The question was which of 12 crystals that contain magnesium has a minimum direct gap of 5.2 eV, within 0.2 eV. I calculated the minimum direct gap one candidate at a time with HSE06+D3(BJ)-ATM in the unnamed plane-wave code. These calculations start from structures that had already been relaxed with PBEsol. The mean atomic mass was already known for every candidate, as listed below.

```
candidate	structure	mean atomic mass (u)
MgSiO3	R-3	20.08
Mg4As2Te	P-6m2	53.52
Mg4As2S	P-6m2	39.87
Mg6TeSeS4	P3m1	40.05
Mg2Zn3S5	R3m	40.51
MgO	wurtzite	20.15
Mg2ZnCdO4	C2/m	36.30
MgZnSe2	R3m	61.91
MgScGaSnN4	Pm	39.22
Mg2Zn3Te5	R3m	88.28
Mg4As2Se	P-6m2	46.58
Mg3ZnO4	Cmmm	25.29
```

Among crystals that contain magnesium, a higher mean atomic mass has mostly gone with a smaller minimum direct gap in earlier results. That steered which candidate I picked next.

Starting with MgZnSe2, I got a minimum direct gap of 2.8 eV. Too low, so I picked Mg4As2S, whose mean atomic mass of 39.87 u is lower. Its result was 1.4 eV. Against the rule of thumb, Mg4As2S took the result further from the target, which shows that the mean atomic mass isn't all that matters. Since the result was too low, I moved to a crystal with a lower mean atomic mass, MgO (20.15 u), and got 5.1 eV. Since this is within the tolerance, this crystal is the answer, found after three runs.